In this exercise we ask at which thickness of a film with (11-20) faces the surface energy of Li2HCl (R-3m) reaches 0.35 J/m², within 0.01 J/m². We answer it with PBEsol calculations in the unnamed code. Keep in mind that results can be obtained for 5, 8.3, 11.6 and 15 Å only, so those are the settings we can check.

Our first try is at 15 Å, and it comes out at 0.31 J/m². We began at one end of the range and got a value below the target. The search can only continue in one direction now. Trying 8.3 Å gives 0.35 J/m². We are within the tolerance now, and the search stops.